A target density among crystals of two elements

The aim is to find, among 15 crystals of two elements, one with a density of 5.905 g/cm³, to within 0.400 g/cm³. The density is calculated with LDA in GPAW 26.7.0, one candidate at a time.

The candidates are listed below with their mean atomic mass, which is already known.

| candidate | structure | mean atomic mass (u) |
|---|---|---|
| GeSe | rock salt | 76 |
| AuO2 | rutile | 76 |
| TiAu | P4/nmm | 122 |
| LaHg2 | P6/mmm | 180 |
| Mg3As2 | C2/m | 45 |
| Sr2Si | antifluorite | 68 |
| TaRh3 | Cu3Au type | 122 |
| GaSi | I-4m2 | 49 |
| CoMo2 | fluorite | 84 |
| BaIn3 | Cu3Au type | 120 |
| SiO2 | I-4 | 20 |
| TaP | WC type | 106 |
| VB | Cmcm | 31 |
| Al2Ni | I4/mmm | 38 |
| Cd2Au | I4/mcm | 141 |

Earlier results suggest that, within crystals of two elements, the density is mostly higher where the mean atomic mass is higher. This informs the next choice.

Candidate one is Cd2Au: 11.950 g/cm³. The last result is too high, so a crystal with a lower mean atomic mass comes next: Sr2Si, at 68 u. It gives 3.249 g/cm³. A linear estimate from the last two results places the target near a mean atomic mass of 90 u. The closest remaining candidate is CoMo2, at 84 u, which gives 9.369 g/cm³. That is too high. The next candidate has a lower mean atomic mass: GeSe (76 u), which gives 6.026 g/cm³. This crystal is the one sought, and the search ends.